# Crystals that contain oxygen: locating a crystal with a prescribed Young's modulus

To identify a crystal with a Young's modulus of 193.3 GPa (tolerance 7.0 GPa) among 13 crystals that contain oxygen, PET-OMat-S calculations were run in UPET for one candidate at a time. The table below gives the volume per atom for each candidate, as obtained in previous calculations.

```
candidate     structure  volume per atom (Å³)
IrRu2MoO8          Cmm2                11.009
RbYV2O6          P4/mmm                11.853
ScGaB2O6            R-3                 9.596
MnCdO2               Cm                15.575
MgZnCd2O4          Amm2                14.513
WSiGe2O8             C2                17.329
Ca2TiCoO6        P4/mmm                11.059
MgZn3O4           P-43m                12.349
Ni4SiGeO8         F-43m                 9.911
Na2CoSiO4          C2/m                 9.899
Li2AlGaO4        Pmn2_1                10.642
Lu2O3             P-3m1                12.664
NbVGa2Pb4O12     I4/mmm                12.636
```

For crystals that contain oxygen, previous results indicated that a larger volume per atom was mostly accompanied by a lower Young's modulus. This trend was used to choose the next candidate.

The initial candidate, Lu2O3, gave a Young's modulus of 125.9 GPa.

As the last result was too low, the search moved to a smaller volume per atom and took IrRu2MoO8 (11.009 Å³), giving 254.5 GPa.

A linear estimate from the two most recent results put the target near a volume per atom of 11.797 Å³. The closest remaining candidate was RbYV2O6, with 11.853 Å³, which yielded 223.9 GPa.

From the last two results, a straight line indicated a volume per atom of about 12.697 Å³. Of the crystals not yet calculated, NbVGa2Pb4O12 (12.636 Å³) was closest and gave 192.1 GPa.

This value agreed with the target of 193.3 GPa within the tolerance, and the crystal was taken as the one sought.